Using MACE-MPA-0 in MACE, we work through 13 crystals that contain hafnium, one at a time, in search of a maximum zone-centre phonon frequency without LO shift of 665.0 cm⁻¹ within 20.0 cm⁻¹.

Each candidate comes with a known mean atomic mass, collected in the table below.

| candidate | structure | mean atomic mass (u) |
|---|---|---|
| HfNb5N6 | P-31m | 60.6 |
| Hf2ZnPt | P4mm | 154.4 |
| Hf2NbMoC4 | Cmm2 | 74.2 |
| ZrHf3N4 | Pm-3m | 85.3 |
| Hf2CO | R-3m | 96.2 |
| HfTiV2N4 | P2/m | 48.0 |
| Sr2HfPbO6 | C2/m | 65.7 |
| Zr2HfNbN4 | R3m | 63.7 |
| Zr2HfCN2 | P-3m1 | 66.8 |
| HfCoNiSi2 | Cccm | 70.5 |
| HfSi4C5 | I-4 | 35.1 |
| Zr5HfN6 | C2/m | 59.9 |
| YZr2Hf | P3m1 | 112.5 |

The choice follows a trend from earlier results for crystals that contain hafnium: where the mean atomic mass is higher, the maximum zone-centre phonon frequency without LO shift is mostly lower.

We begin with Zr2HfNbN4, which gives 483.1 cm⁻¹. The result is too low. A lower mean atomic mass points to HfSi4C5, with 35.1 u, and the calculation gives 671.6 cm⁻¹. This crystal is the one the search looks for, so it ends here.